For Zn8SeS7 (P3m1) we search for the strain along [0001] under uniaxial stress that gives a mean nearest-neighbour distance of 2.3250 Å within 0.0007 Å. Each run is a PET-OMAD-S calculation in UPET 0.3.1. Runs are possible only at 0, +1, +2 and +3 %.

Our first setting is +1 %. It gives 2.3327 Å.

The value so far is too high. Since stretching a crystal usually moves its atoms apart, the next setting to try is 0 %, which gives 2.3253 Å.

That meets the target of 2.3250 Å within the tolerance, so no further runs are needed.